## SiC (P6_3mc): adjusting biaxial strain in the (0001) plane to reach a given density

The aim is to find the biaxial strain in the (0001) plane at which SiC (P6_3mc) has a density of 3.200 g/cm³ to within 0.006 g/cm³, using Vashishta in LAMMPS. We can carry out calculations at -1.5, -0.75, 0, +0.75 and +1.5 %, and at no other settings.

At 0 % the result is 3.234 g/cm³. Because stretching a crystal usually lowers its density, a result that is too high calls for a move towards +1.5 %. That run gives 3.171 g/cm³.

A straight line through the last two runs reaches the target at about +0.81 %. The nearest available setting is +0.75 %, which gives 3.201 g/cm³. That meets the tolerance, and the search finishes after three runs.